We search 15 crystals that contain gallium for an elastic constant C11 of 178.3 GPa within 8.0 GPa, running PET-OMat-S+D3(BJ) in UPET for one candidate after another. Earlier calculations give the following values of mean nearest-neighbour distance for the candidates.

```
candidate              mean nearest-neighbour distance (Å)
Ga4Te2SeS (P3m1)                                     2.498
Sc2Ga3InN6 (P3m1)                                    2.184
Ga4InAs4P (I-4)                                      2.437
Ga4In4Sb4AsP3 (P3m1)                                 2.501
Ga5InP6 (P3m1)                                       2.376
Ga2InN3 (P3m1)                                       1.978
Ga8Se5S3 (P3m1)                                      2.426
Al2GaSb2P (P3m1)                                     2.506
AlGaCu2Te4 (I-4)                                     2.574
Al3Ga3AsP5 (P3m1)                                    2.370
GaAlP2 (R3m)                                         2.358
AlGa4Sb5 (R3m)                                       2.655
Al3Ga5Te2Se3S3 (P3m1)                                2.456
Ga3InP4 (P-4m2)                                      2.388
GaIn2Sb3 (P3m1)                                      2.745
```

For crystals that contain gallium, earlier results link a larger mean nearest-neighbour distance to a lower elastic constant C11 in most cases. This trend guides which candidate is tried next. We start with Al2GaSb2P. Its elastic constant C11 comes out as 106.9 GPa. Since the value is too low, we choose GaAlP2, whose mean nearest-neighbour distance is smaller at 2.358 Å. The result is 160.1 GPa. That is too low, so a crystal with a smaller mean nearest-neighbour distance comes next: Sc2Ga3InN6, with a mean nearest-neighbour distance of 2.184 Å. It gives 383.7 GPa. No untried candidate has a mean nearest-neighbour distance between 2.184 Å and 2.358 Å, which is where the results and the search rule place the wanted crystal. The search therefore stops after three runs. Of all results, the one for GaAlP2 came closest, at 160.1 GPa.